The task is to pick, from 10 crystals of space group P4/nmm that contain fluorine, a crystal whose lattice parameter a is 4.371 Å, within 0.020 Å. The lattice parameter a is computed with PET-MAD-S 1.6+D3(BJ) in UPET, one candidate after another.

Here is the mean atomic mass of every candidate, which is already available.

| candidate | mean atomic mass (u) |
|---|---|
| BaSnF4 | 55.34 |
| SrPbF4 | 61.80 |
| BaAgTeF | 97.95 |
| BaZnBiF | 107.67 |
| BaAuTeF | 120.22 |
| BaCuTeF | 86.87 |
| BaZnAsF | 74.16 |
| BaClF | 63.93 |
| SrBiS2F | 75.94 |
| CaBiS2F | 66.44 |

Earlier results show that, for crystals of space group P4/nmm that contain fluorine, those with a higher mean atomic mass mostly have a larger lattice parameter a. The choice of candidates follows this.

1. First up is BaAuTeF, and its lattice parameter a is 4.619 Å.
2. Too high, so the next choice is BaCuTeF, whose mean atomic mass is lower at 86.87 u. The result is 4.380 Å.

That is within tolerance, so this crystal is the answer to the search.